Searching crystals that contain zinc for one with a wanted bulk modulus

Finding which of the 8 crystals that contain zinc has a bulk modulus of 93.0 GPa, within 5.0 GPa, meant calculating the candidates one after the other, which I did with PBEsol in the unnamed code. From earlier calculations, the mean nearest-neighbour distance of each candidate is already known, as the table below shows.

\begin{tabular}{lr}
\hline
candidate & mean nearest-neighbour distance (Å) \\
\hline
ZnSnO3 (R32) & 2.0290 \\
ZnSnSbP (I2\_12\_12\_1) & 2.4894 \\
Zn2NiCu (Pmmm) & 2.5182 \\
ZnHg3Te2SeS (Cm) & 2.5650 \\
K2ZnHgAs2 (P-6m2) & 2.8676 \\
ZnMoN2 (P6\_3/mmc) & 2.1204 \\
Zn2TeSe (P2) & 2.5188 \\
Zn3GaN4 (P-43m) & 1.9372 \\
\hline
\end{tabular}

For crystals that contain zinc, earlier results show the mean nearest-neighbour distance and bulk modulus mostly move in opposite directions: where the mean nearest-neighbour distance is larger, the bulk modulus is mostly lower. That guided the choice.

I started with Zn2NiCu, whose bulk modulus came out at 153.4 GPa. Being too high, the result pointed to a crystal with a larger mean nearest-neighbour distance. That was K2ZnHgAs2, at 2.8676 Å, with a result of 31.6 GPa. The value fell short, so I went on to ZnHg3Te2SeS, whose mean nearest-neighbour distance of 2.5650 Å is smaller. It came out at 49.3 GPa. Being too low, the result pointed to a crystal with a smaller mean nearest-neighbour distance. That was Zn2TeSe, at 2.5188 Å, with a result of 62.2 GPa. The short answer is that we did not find it. Everything we have computed points to a mean nearest-neighbour distance between 2.5182 Å and 2.5188 Å, and the rule guiding the search says the same, yet no remaining candidate sits in that interval. Across all four runs, the result that came closest was that of Zn2TeSe, with 62.2 GPa.